We have 13 crystals that contain arsenic and want one with an estimated Vickers hardness of 5.74 GPa, give or take 0.09 GPa. Each candidate gets its own LDA calculation in CP2K 2026.2.

Earlier work has calculated the mean nearest-neighbour distance for all candidates. The table lists them.

```
candidate	structure	mean nearest-neighbour distance (Å)
GaAs	wurtzite	2.4308
Al2InAsP2	I-4m2	2.4037
GaIn2AsP2	P3m1	2.4492
Al2In2SbAsP2	Pmm2	2.4674
GaIn2AsP2	I-4m2	2.4669
Al2GaAs2P	P3m1	2.3931
Al4Sb3As	R3m	2.5628
AlGaIn2As2P2	Fmm2	2.4329
Al2GaInSb2As2	Pm	2.5119
B4As3N	P-43m	1.8184
Ga4SbAsP2	I-4	2.3900
AlAs	wurtzite	2.4357
Al7AsP6	R3m	2.3550
```

In earlier results for crystals that contain arsenic, candidates whose mean nearest-neighbour distance is larger mostly have an estimated Vickers hardness that is lower. This guides which one the search tries.

We begin with B4As3N, which gives 23.93 GPa. To bring the value down, we try Al2In2SbAsP2, with a mean nearest-neighbour distance of 2.4674 Å, which is larger. It returns 5.23 GPa. Drawing a straight line through the latest two points, we expect the target at a mean nearest-neighbour distance of about 2.4497 Å. GaIn2AsP2 (P3m1), with 2.4492 Å, is the nearest choice and returns 5.55 GPa. To raise the value, we try AlGaIn2As2P2, with a mean nearest-neighbour distance of 2.4329 Å, which is smaller. It returns 5.74 GPa. This is the crystal the search is after, found after four runs.